The question was which of these 15 crystals of two elements has a maximum zone-centre phonon frequency without LO shift of 218.91 cm⁻¹, give or take 10.00 cm⁻¹. I ran the candidates one by one with MACE-MPA-0 in MACE. The table lists the mean atomic mass of each candidate. These values were known beforehand.

\begin{tabular}{lrr}
\hline
candidate & structure & mean atomic mass (u) \\
\hline
HgSn2 & fluorite & 146 \\
SiGe & R3m & 50 \\
Cu5Ir & R-3m & 85 \\
PtRu3 & Cu3Au type & 125 \\
VN & WC type & 32 \\
NiRh2 & P-3m1 & 88 \\
SnP & rock salt & 75 \\
Co3Cu & Pmmm & 60 \\
Rh2P & antifluorite & 79 \\
Si5Ge3 & Cmm2 & 45 \\
Pd5Ge2 & R-3m & 97 \\
NiW2 & fluorite & 142 \\
Pd3Sn & Cu3Au type & 109 \\
SnPb7 & Pmm2 & 196 \\
Mn3Fe5 & Im-3m & 56 \\
\hline
\end{tabular}

Among crystals of two elements, a higher mean atomic mass mostly goes with a lower maximum zone-centre phonon frequency without LO shift. That guides the choice here.

The first candidate was SiGe. Its maximum zone-centre phonon frequency without LO shift came out at 402.62 cm⁻¹.

The value was too high, so the next candidate needed a higher mean atomic mass. NiW2 has 142 u. Its result was 177.32 cm⁻¹.

Drawing a straight line through the last two points gives a mean atomic mass of roughly 125 u. PtRu3, at 125 u, is the nearest one left. It gave 152.11 cm⁻¹.

PtRu3 went the wrong way, despite the rule of thumb. Mean atomic mass clearly isn't the whole story. The search continued. Since the value is too low, Pd5Ge2 is tried next, having a lower mean atomic mass of 97 u. It yields 214.34 cm⁻¹.

This one fits, so I stopped here.